For Nb2IrRuO8 (Cmmm), we look for the strain along [010] under uniaxial stress that brings the volume per atom to 11.71 Å³, allowing a tolerance of 0.02 Å³. Each run is a calculation with SevenNet-0 in SevenNet. The calculations are limited to a fixed set of settings, namely -3, -1.5, 0, +1.5 and +3 %, and no values in between are available.

The first calculation is done at 0 %. It gives 11.61 Å³. The value so far is too low. Since stretching a crystal usually gives it more volume, the next setting should lie on the side this indicates, and so we take +3 %, which gives 11.82 Å³. A straight line through the last two runs reaches the target at about +1.4 %. The nearest available setting is +1.5 %, and it gives 11.72 Å³. The run at +1.5 % gives 11.72 Å³, close enough to 11.71 Å³, and the search ends after three runs.

For reference, all of these runs are collected here in the order they were carried out.

```
strain (%)  volume per atom (Å³)
0                          11.61
3                          11.82
1.5                        11.72
```